Let us ask at what biaxial strain in the (10-10) plane the volume per atom of AlInO3 (P6_3/mmc) equals 10.90 Å³, allowing a tolerance of 0.02 Å³. The answer comes from calculations with LDA, made in VASP. For this question the available settings are -1, 0, +1 and +2 %, and the answer must be drawn from among them.

At 0 %, the starting point, the result is 10.67 Å³. It helps here to recall that stretching a crystal usually gives it more volume. The value obtained so far is too low, so the next run uses +2 %, on the side this indicates, and yields 10.89 Å³. This is close enough to the target, and no further run is needed.